The question is at which biaxial strain in the (001) plane the density of RhRu5 (C2/m) reaches 11.86 g/cm³, within 0.02 g/cm³. It is answered by PET-OMat-S calculations in UPET. Runs can be performed at the following settings only: 0, +0.8, +1.6 and +2.4 %.

The first run is made at 0 %, and 12.16 g/cm³ is obtained. It is known that stretching a crystal usually lowers its density. With the current value too high, the search was therefore moved to +1.6 %, which gave 11.86 g/cm³. This result is accepted, as it falls within the tolerance of the target. The search required two runs.